We want the share of Y replaced by Sc at which the volume per atom of YPtBi (half-Heusler) reaches 22.926 Å³, within 0.100 Å³. PBEsol calculations in the unnamed code answer this. The runs exist for 0, 25, 50, 75 and 100 %, and for no other settings.

Run one uses 0 % and yields 24.507 Å³. The first run used a setting at one end of the range and gave a value that is too high. Only settings on one side remain. The next run therefore uses 25 %, which gives 23.974 Å³.

We draw a straight line through the last two results. It hits the target near 74 %. We run at 75 %, the closest setting, and get 22.887 Å³. The result is within the tolerance, so no further run is needed.